The formation energy of 9 crystals of space group I4/mcm is calculated one by one with r2SCAN (VASP) until one reaches -0.4023 eV/atom within 0.0700 eV/atom.

Table of candidates with mean atomic mass, known in advance:

| candidate | mean atomic mass (u) |
|---|---|
| Hf2Ni | 138.56 |
| Cs3CdBr5 | 101.18 |
| AlInO3 | 37.96 |
| Ti2Ni | 51.48 |
| PbSe2 | 121.71 |
| CaRuO3 | 37.83 |
| W2B | 126.16 |
| Zr2Ni | 80.38 |
| RbAgF3 | 50.07 |

Guide for the search: in earlier results for crystals of space group I4/mcm, formation energy mostly rises with mean atomic mass, a higher mean atomic mass going with a higher formation energy.

The first candidate, Cs3CdBr5, gives -1.8392 eV/atom. To bring the result up, Hf2Ni is calculated next, with a higher mean atomic mass of 138.56 u. It gives -0.3315 eV/atom. A line through the last two points gives mean atomic mass near 136.80 u. W2B, at 126.16 u, is nearest. Result -0.2571 eV/atom. Away from the target with W2B, contrary to what mean atomic mass suggested. Continuing the search. Since the last result is too high, the next candidate has a lower mean atomic mass: PbSe2, at 121.71 u, giving -0.4112 eV/atom. This is the crystal sought. Search closed.